**Adjusting strain along the line at right angles to a shortest lattice vector under uniaxial stress to reach a set ionisation energy in GeS2 (single layer)**

Runs with vdW-DF-cx in SIESTA were made to find the strain along the line at right angles to a shortest lattice vector under uniaxial stress at which GeS2 (single layer) had an ionisation energy of 5.331 eV, within 0.006 eV. The workflow allowed runs at -1.5, 0, +1.5 and +3 % and at no other settings.

Starting at 0 %, the calculated value was 5.313 eV. As the value fell short of the target and one run could not show the direction, a second run was made at +3 %. It returned 5.346 eV.

From the last two runs, a linear estimate placed the target near +1.6 %. The nearest available setting, +1.5 %, gave 5.332 eV. This met the tolerance, and no further runs were needed. In total, three runs were made.